# Minimum direct gap of Mg2Zn3CdO6 (P3m1) as a function of biaxial strain in the (11-20) plane

The minimum direct gap of Mg2Zn3CdO6 (P3m1) was to be brought to 1.289 eV, within 0.020 eV, by choice of the biaxial strain in the (11-20) plane. The runs used PBEsol+D3 in SIESTA. Runs were possible only at the following settings: -1, 0, +1 and +2 %.

The run at -1 % came first and gave 1.480 eV. With the first run already at the end of the available settings and its result too high, only one side was left to search. The run at +1 % followed and gave 1.337 eV.

A straight line through the last two runs reached the target at about +1.7 %. The nearest setting available, +2 %, gave 1.222 eV. No setting met the tolerance. The target of 1.289 eV lay between the results for the neighbouring settings +1 % and +2 %, but neither was close enough. The closer of the two was +1 %, with 1.337 eV. A straight line between the two results reached the target at about +1.4 %.